Question: at which biaxial strain in the (0001) plane does the maximum zone-centre phonon frequency without LO shift of AlN (wurtzite) reach 711.30 cm⁻¹, within 0.60 cm⁻¹? We answer this with PBEsol calculations in Quantum ESPRESSO 7.5. Only the settings -0.5, 0, +0.5 and +1 % are available for runs.

At 0 %, the first calculation gives 715.58 cm⁻¹. The result lies above the target. A second run at -0.5 % should show the direction. It gives 719.68 cm⁻¹. Drawing a straight line through the last two results gives about +0.52 %. The next run is at +0.5 %, the nearest option. The result is 711.33 cm⁻¹. That is close enough to 711.30 cm⁻¹. We stop after three runs.